### Selecting from crystals that contain hafnium a crystal with a chosen Debye temperature

We now seek, among 13 crystals that contain hafnium, a crystal with a Debye temperature of 552 K, allowing 10 K. The Debye temperature is obtained with PBEsol in ABINIT 10.8.3 for one candidate after another.

Earlier calculations give the volume per atom of every candidate. These values are collected in the following table.

```
candidate	structure	volume per atom (Å³)
HfNiSi	half-Heusler	15.7
Hf3TiNi4Sn4	P-43m	18.1
HfNiGe	half-Heusler	16.2
Hf2TaC3	P-3m1	11.8
SrHfO3	cubic perovskite	13.7
HfC	rock salt	12.2
HfTa2C3	I4/mmm	11.3
HfPbO3	cubic perovskite	13.9
Hf4O	Pm-3m	17.6
HfOs	CsCl type	16.8
Hf2TiC3	P-3m1	11.5
HfPtGe	half-Heusler	19.0
HfN	rock salt	11.4
```

The choice is guided by what earlier results show for crystals that contain hafnium: a larger volume per atom usually comes with a lower Debye temperature.

The search starts with HfNiSi. Its Debye temperature is 419 K. The result lies below the target. We therefore turn to a crystal with a smaller volume per atom, namely HfC (12.2 Å³), and obtain 549 K. With this, the crystal that matches the target of 552 K has been found.